**Finding the biaxial strain in the (001) plane that gives BaLaCo2O6 (P4/mmm) a desired mean nearest-neighbour distance**

The question addressed here is at which biaxial strain in the (001) plane the mean nearest-neighbour distance of BaLaCo2O6 (P4/mmm) reaches 2.0681 Å, within 0.0008 Å, and it is answered by PBEsol calculations in VASP 6.6.1. Calculations are available only at -2, -1, 0, +1 and +2 %, so the answer can be given only in terms of these settings.

A first calculation at +1 % gives a value of 2.0629 Å. It is established that stretching a crystal usually moves its atoms apart. As the value found up to this point is too low, the search continued at +2 %, where the calculation gave 2.0676 Å. The result is thus within the tolerance, which concludes the search after two runs.